# Memo: isotropic strain needed to reach a target volume per atom for K2S (antifluorite)

To find the isotropic strain that brings the volume per atom of K2S (antifluorite) to 29.91 Å³ (within 0.20 Å³), a series of PBEsol calculations was run in the unnamed plane-wave code. Runs are available only at -3, -2.5, -1, -0.5, 0, +0.5, +1, +1.5, +2, +2.5 and +3 %.

First, at +1 %: 33.90 Å³. At this stage the value is too high. Given that a stretched lattice has more volume per atom, +0.5 % is the setting to try. It returns 33.40 Å³. Drawing a straight line through the last two results puts the target near −2.99 %. At −3 %, the nearest setting available, the result is 30.03 Å³. Since this is within tolerance, the search ends after three runs.